Tuning the minimum direct gap of CdS (wurtzite) by strain along [0001] under uniaxial stress

The task is to find the strain along [0001] under uniaxial stress at which CdS (wurtzite) has a minimum direct gap of 1.600 eV, to within 0.006 eV. The calculations use r2SCAN+D3(BJ) in GPAW. The choice of settings is limited to 0, +1, +2 and +3 %.

Starting at 0 % gives 1.638 eV. The first result, taken at an end of the range, was too high. This leaves only one direction open. Running with +2 % gives 1.562 eV. A straight line through the last two points hits the target at about +1.0 %. At +1 %, the closest available, we obtain 1.602 eV. The target is reached at +1 %, with 1.602 eV. This took three runs.